MgZn3O4 (Pm): finding the right strain along [001] under uniaxial stress for a target uniaxial stress

Goal for MgZn3O4 (Pm): find the strain along [001] under uniaxial stress at which its uniaxial stress reaches 1.848 GPa, within 0.200 GPa. We calculate this with PBEsol in VASP 6.6.1. The available settings are limited to -1.5, -0.75, +0.75 and +1.5 %, and the answer must be sought among these.

The first run, at -1.5 %, gives -1.679 GPa. With the value too low and knowing that more stretching needs more tensile stress, we step over to +0.75 %. That run gives 0.875 GPa. The linear estimate says about +1.61 %. We ran the nearest available setting, +1.5 %, and got 1.778 GPa. Close enough to 1.848 GPa, so we're done.

The table below collects the runs above, oldest first.

```
strain (%)  uniaxial stress (GPa)
-1.5                       -1.679
0.75                        0.875
1.5                         1.778
```